## Candidates among crystals that contain gallium for a specified band gap

Question: which of 17 crystals that contain gallium reaches a band gap of 1.52 eV, within 0.10 eV? I compute candidates one by one using optB88-vdW in SIESTA 5.4.2. I used structures that had already been relaxed with r2SCAN. The table shows the mean atomic mass, which is known for all candidates.

| candidate | structure | mean atomic mass (u) |
|---|---|---|
| Mg2GaIn3O8 | R-3m | 42.20 |
| ScGaO3 | P6_3/mmc | 32.54 |
| Ga3Ge2 | P4/mbm | 70.89 |
| ScGaO3 | Pnma | 32.54 |
| LaGa5Pt | P4/mmm | 97.52 |
| GaP | zinc blende | 50.35 |
| La2Ga8Co | P4/mmm | 81.32 |
| GaN | rock salt | 41.87 |
| Ga5GeSn2 | P3m1 | 82.33 |
| GaIn3Cd2O8 | R-3m | 54.79 |
| GaAlP2 | P3m1 | 39.66 |
| AlGaSbP | I-4m2 | 62.36 |
| ScAlGa2N4 | P3m1 | 33.43 |
| ZnAlGaS4 | I-4 | 41.48 |
| Ga2In2AsP3 | R3m | 67.12 |
| Al2Ga2SbN3 | Amm2 | 44.65 |
| AlGaIn2S5O | Cm | 50.26 |

Among crystals that contain gallium, a higher mean atomic mass has mostly gone with a smaller band gap in earlier results. This guides which candidate I try next.

1. My first run is for Al2Ga2SbN3. The band gap is 0.00 eV.
2. The result is below the target. Next is ScGaO3 (Pnma), whose mean atomic mass is lower at 32.54 u. It gives 4.32 eV.
3. The linear estimate from the last two runs is a mean atomic mass near 40.39 u. The closest remaining candidate is GaAlP2, at 39.66 u. It gives 1.51 eV.

This crystal fits the requirement. Search complete.